Search of films that contain indium for a wanted ionisation energy

For 14 films that contain indium, the aim was to find one with an ionisation energy of 5.9 eV, within 0.1 eV. The ionisation energy was obtained one candidate at a time, with r2SCAN+D3(BJ) in the unnamed plane-wave code. The band gap of each candidate is known from earlier calculations and is listed below.

```
candidate	crystal structure	film	band gap (eV)
Al2InAsN2(11-20)	P3m1	7.0 Å	0.4
ScInCdO4(11-20)	R3m	8.5 Å	2.0
GaInO3(10-11)	R-3	8.6 Å	1.7
GaInAsP(11-20)	R3m	6.2 Å	0.7
GaInP2(11-20)	P3m1	4.0 Å	2.2
YGaIn2N4(010)	Cm	7.1 Å	1.2
AlGaInAs3(010)	Imm2	10.4 Å	1.0
Lu3InN4(010)	C2/m	5.0 Å	0.1
GaInS3(11-20)	R3c	6.4 Å	1.7
InCuSe2(110)	I-42d	10.2 Å	0.8
In6SbAs2P3(10-10)	P31m	19.5 Å	0.9
ScAl2InN4(11-20)	P3m1	8.3 Å	1.7
AlInBiAs(11-20)	R3m	20.1 Å	0.5
In5AsP3N(010)	Imm2	4.1 Å	0.7
```

Earlier results for films that contain indium show that those with a larger band gap mostly have a higher ionisation energy, and this was used to guide the choice of candidates.

The first calculation was done for Lu3InN4(010) and gave an ionisation energy of 3.4 eV. Too low, so the search moved to a larger band gap, choosing ScInCdO4(11-20) at 2.0 eV. It gave 5.6 eV. To bring the result up, GaInP2(11-20) was taken next, as its band gap of 2.2 eV is larger. It gave 5.9 eV. With this value the target of 5.9 eV is reached within the tolerance, and this crystal was taken as the answer after three runs.